Finding the biaxial strain in the (0001) plane at which Co2Ni2Cu (R-3m) has the required density

Calculations with PET-OMat-S in UPET serve to determine the biaxial strain in the (0001) plane at which Co2Ni2Cu (R-3m) reaches a density of 8.904 g/cm³, within 0.040 g/cm³. The accessible settings are limited to -3, -1.5, 0, +1.5 and +3 %, and no intermediate values can be run.

Starting at 0 %, the result is 9.017 g/cm³.

So far the result is too high, and stretching a crystal usually lowers its density. This points to +1.5 % as the next setting, which yields 8.829 g/cm³.

Results for the neighbouring settings 0 % and +1.5 % lie on either side of the target of 8.904 g/cm³, and both miss the tolerance. Closest is +1.5 %, which gives 8.829 g/cm³. A linear estimate between the two puts the target at about +0.9 %.